# Finding a target density of states near the Fermi level within crystals of space group Pm

Which of 8 crystals of space group Pm has a density of states near the Fermi level of 0.40 states/eV per atom, within 0.01 states/eV per atom? Candidates are calculated one by one with r2SCAN+rVV10 in the unnamed code. Structures come from an earlier relaxation with PBEsol. Known in advance, the mean atomic mass of each candidate is listed below:

| candidate | mean atomic mass (u) |
|---|---|
| Ti2PdIrSi4 | 63.3 |
| Pd4Si3Ge | 72.8 |
| Ni2Pt2Si3Ge | 83.1 |
| Pd2Pt2Si3Ge | 95.0 |
| Ti2PtIrSi4 | 74.4 |
| Ti2Pt2Si3Ge | 80.3 |
| SiGe3Sn4 | 90.1 |
| Ti2NiIrSi4 | 57.4 |

The choice rests on earlier results for crystals of space group Pm. There, the density of states near the Fermi level is mostly lower where the mean atomic mass is higher.

First up: Pd4Si3Ge. Result: 0.26 states/eV per atom. Too low. A crystal with a lower mean atomic mass comes next: Ti2PdIrSi4, at 63.3 u. It gives 0.40 states/eV per atom. That matches 0.40 states/eV per atom within the tolerance, so this is the crystal.